To determine at which pressure the lattice parameter c of AlGaIn2S6 (P-6m2) comes to 15.19 Å (within 0.01 Å), we performed a series of PBEsol calculations with VASP. Runs can be carried out only at 0, 0.5, 1 and 2 GPa, with no intermediate settings.

A first calculation at 1 GPa gives a value of 15.24 Å.

With the current value too high, the choice of the next setting follows from the fact that pressure usually shortens the lattice parameters. Accordingly, 2 GPa is calculated next and yields 15.19 Å.

This agrees with the target of 15.19 Å within the tolerance, and the search therefore ends here.